Locating a desired minimum direct gap among crystals of space group Cc

Among 10 crystals of space group Cc, we searched for one with a minimum direct gap of 1.868 eV, within 0.200 eV, calculating the minimum direct gap with LAK in VASP for one candidate at a time. Structural relaxation had been performed beforehand with PBEsol.

The mean atomic mass, already known for every candidate, is listed in the following table.

```
candidate,mean atomic mass (u)
SiCO4,17.3
GeCO4,24.8
LiAgSe3C,60.6
Al2InN3,35.1
TiSiN2O,24.0
LiAgCS3,37.2
LiAgCO3,29.1
BaPCl,67.9
GaB2Sb3,76.1
Ge2SiN4,32.8
```

The selection relied on a trend observed earlier for crystals of space group Cc: where the mean atomic mass was higher, the minimum direct gap was mostly smaller. First, 1.260 eV was obtained for BaPCl. To raise the result, we selected LiAgSe3C, whose mean atomic mass of 60.6 u was lower, and obtained 1.541 eV. This result was too low, so a crystal with a lower mean atomic mass was taken next: LiAgCS3, with 37.2 u, gave 1.876 eV. With 1.876 eV, LiAgCS3 satisfied the target, and the search ended after three runs.